Target: a volume per atom of 18.37 Å³ for ScGaAu (P6_3mc), with a tolerance of 0.02 Å³. We vary the biaxial strain in the (0001) plane and calculate each case with PET-MAD-S 1.6 in UPET. The available runs are at -1.6, -0.8, 0, +0.8 and +1.6 % only.

The first run, at 0 %, gives 18.46 Å³. We are too high at the moment. We know that stretching a crystal usually gives it more volume. That points to -0.8 %, which gives 18.37 Å³. That is inside the tolerance. No further runs are needed.